Among 16 crystals that contain tin, one with an effective hole mass of 1.38 mₑ to within 0.04 mₑ was sought. Candidates were calculated one at a time with PBE+D3(BJ) in the unnamed plane-wave code.

For reference, the table below lists the minimum direct gap of all candidates, taken from earlier calculations.

```
candidate	structure	minimum direct gap (eV)
Sn3Se5S	Cm	0.6
ZrHfSn2S8	Pm	1.2
PtSnS4	P2/m	1.1
ZnSnO2	Imma	1.7
ZnCdSn2O4	P4/nmm	1.2
ZrSn2SeS5	P3m1	1.1
CdSnO2	P4mm	1.1
SnSeS	C2/m	1.0
Sn3Se2S4	P-3m1	0.9
Mg3Sn5O8	P4mm	1.3
Sn5Se3S7	P3m1	0.8
GeSnF8	C2/m	3.7
TiSn3SeS7	Cm	0.4
CdSnO2	P2_1/m	1.0
MgSn3O4	Cm	1.4
Sn2SeS3	P-3m1	1.2
```

Since, for crystals that contain tin, a larger minimum direct gap has mostly been found together with a larger effective hole mass, this trend served as a guide for the choice.

First in line is MgSn3O4, yielding 1.62 mₑ.

The value lies above the target. The search therefore moves to PtSnS4, whose minimum direct gap of 1.1 eV is smaller, and obtains 0.50 mₑ.

Joining the last two results by a straight line gives an estimated minimum direct gap of about 1.3 eV, and Mg3Sn5O8, with 1.3 eV, is the closest candidate left. Its result is 1.38 mₑ.

The search thus ends with this crystal, which meets the target within the tolerance.